Which strain along [001] under uniaxial stress gives LiMnPO4 (Pnma) a volume per atom of 10.73 Å³, within 0.02 Å³? Runs with PBEsol in VASP are carried out until this is settled. Only the settings -3, -1.5, 0, +1.5 and +3 % can be used in the calculations.

The first run, at 0 %, gives 10.64 Å³.

It is known that stretching a crystal usually gives it more volume. With the present value too low, the search therefore continues with +1.5 %, and the result is 10.73 Å³. This agrees with the target of 10.73 Å³ within the tolerance, which concludes the search after two runs.